This entry determines the strain along [001] under uniaxial stress at which the mean nearest-neighbour distance of ZrHfO4 (P-4m2) reaches 2.075 Å, within 0.001 Å, using PBEsol calculations in VASP. Runs exist for -3, -2, -1 and 0 % only.

At 0 %, the starting point, the result is 2.067 Å. Too low a value at the very first setting, which lies at one end of the range, leaves settings on one side only. Of these, -2 % is tried next and gives 2.076 Å. That result meets the target of 2.075 Å within the tolerance, so no further runs are needed. By interpolation, the setting for exactly 2.075 Å is about -1.78 %.